Which of 12 crystals that contain indium has an elastic constant C44 of 14 GPa, within 1 GPa? The elastic constant C44 is calculated with SevenNet-l3i5 in SevenNet 0.13.0, one candidate at a time.

Earlier calculations already give the mean nearest-neighbour distance of every candidate. Listed below.

| candidate | structure | mean nearest-neighbour distance (Å) |
|---|---|---|
| InSb | zinc blende | 2.877 |
| YIn | CsCl type | 3.267 |
| ZnIn2S4 | I-4 | 2.411 |
| La2ScIn9 | P-3m1 | 3.223 |
| InAgAu2 | P-6m2 | 2.884 |
| LuAlIn2O6 | R3 | 2.021 |
| In7As3P4 | R3m | 2.601 |
| ScAlGaInSe6 | R3 | 2.606 |
| In5As4P | R3m | 2.647 |
| Al3InP2N2 | R3m | 2.067 |
| ScInSe3 | R-3c | 2.603 |
| GaInSb2 | P-4m2 | 2.748 |

Past results for crystals that contain indium: where the mean nearest-neighbour distance is larger, the elastic constant C44 is mostly lower. Choosing candidates on that basis.

1. Began with In5As4P and got 21 GPa.
2. Too high, so next a crystal with a larger mean nearest-neighbour distance: InSb (mean nearest-neighbour distance 2.877 Å), which gives 15 GPa.

Match found: this is the crystal that was looked for. Search closed.